For SiGe4 (C2/m), the biaxial strain in the (100) plane is varied until the strain normal to the plane equals 0.77 % within 0.07 %. Each run is a PET-OMat-S calculation in UPET 0.3.1. Only the settings -1.6, -0.8, +0.8 and +1.6 % can be run.

The search starts at -0.8 %, which gives 0.38 %.

The current value is too low. Since a crystal that is stretched in a plane usually gets thinner across it, the next run uses -1.6 %. It gives 0.79 %.

The target of 0.77 % is met within tolerance, and the search stops here.